# Finding the pressure that gives TaC (rock salt) a chosen Fermi velocity

The aim is to find the pressure at which TaC (rock salt) has a Fermi velocity of 10.050 ×10⁵ m/s, within 0.020 ×10⁵ m/s. Method: PBE in GPAW 26.7.0. The structures used here are PBEsol relaxations. The available settings are 0, 4, 8, 12 and 16 GPa, and no others can be run.

A run at 0 GPa yields 9.723 ×10⁵ m/s. Starting at the extreme setting left a value that is too low. Every remaining setting lies on one side. The next run uses 4 GPa and gives 9.812 ×10⁵ m/s. A straight line through the last two runs reaches the target at about 14.7 GPa. The nearest available setting is 16 GPa, which gives 10.054 ×10⁵ m/s. The result lies within the tolerance, so no further run is needed.

Below are the runs in sequence, as described above.

| pressure (GPa) | mean Fermi velocity (×10⁵ m/s) |
|---|---|
| 0 | 9.723 |
| 4 | 9.812 |
| 16 | 10.054 |